Using optB88-vdW in VASP 6.6.1, we search for the biaxial strain in the (100) plane at which the minimum direct gap of MgGeN2 (Pna2_1) lies within 0.010 eV of 2.543 eV. In this exercise the calculations can be carried out only at the settings 0, +1, +2 and +3 %, so the answer must be chosen from among these values.

A first calculation at 0 % yields 2.572 eV. With the first setting taken from one end of the range, the value it gives is too high, and so the search can only continue in one direction. Moving on to +2 %, we obtain 2.350 eV. The results at 0 % and +2 % bracket the target, so we choose +1 % between them. This gives 2.498 eV. The settings 0 % and +1 % are neighbours among those available, and the target of 2.543 eV lies between their results, yet neither result falls within the tolerance. The closer of the two is 0 %, with 2.572 eV. A straight line drawn between the two results would reach the target at about +0.4 %.